## The biaxial strain in the (0001) plane that gives TiFeO3 (R-3) a chosen density

The search varies the biaxial strain in the (0001) plane until the density of TiFeO3 (R-3) matches 4.706 g/cm³ within 0.009 g/cm³, using PBE in GPAW 26.7.0. Runs are possible at 0, +1, +2 and +3 % only.

A first run at 0 % returns 4.777 g/cm³. So far the result is too high, and stretching a crystal usually lowers its density. The next run therefore uses +2 % and yields 4.685 g/cm³. The runs at 0 % and +2 % enclose the target. A run at +1 %, between them, gives 4.730 g/cm³. No available setting meets the target of 4.706 g/cm³. It lies between the results for the neighbouring settings +1 % and +2 %, neither of which comes close enough. The nearer one, +2 %, gives 4.685 g/cm³, and linear interpolation places the target near +1.5 %.